## Screening crystals that contain selenium for a target Young's modulus

Using UPET 0.3.1 and PET-OMAD-S, the Young's modulus of 16 crystals that contain selenium is calculated candidate by candidate until one reaches 253.25 GPa within 2.00 GPa.

Here are the candidates together with their volume per atom, taken from earlier calculations.

```
candidate            volume per atom (Å³)
ZnHg7Te5Se3 (R3m)                    31.6
ZnCdTeSe (P3m1)                      28.1
CdPb2Se3 (P-3m1)                     26.2
Y4Se3S (Pm-3m)                       22.3
Cd4SeS3 (Cm)                         25.6
BeCd3TeSe3 (P3m1)                    26.6
Pd4TeSe7 (P3m1)                      19.7
ZnCd3SeS3 (Cm)                       24.1
Be3CdTe2Se2 (Pm)                     22.2
LiW6Se8 (R-3)                        19.9
Cd4Hg4Te3Se4S (R3m)                  30.2
SiGeSe2S2 (C2)                       24.3
Pd4Se5S3 (R3)                        18.4
SrPb3Se4 (Pm-3m)                     28.8
TiMoSeS (P3m1)                       15.0
CsYSe2 (R-3m)                        31.1
```

Among crystals that contain selenium, earlier results show that the Young's modulus is mostly lower where the volume per atom is larger. This rule guides the search.

We begin with BeCd3TeSe3 and obtain 47.98 GPa.

As the value falls short of the target, the next candidate should have a smaller volume per atom. This is TiMoSeS, at 15.0 Å³, which gives 252.66 GPa.

This is the crystal we were looking for, so the search ends.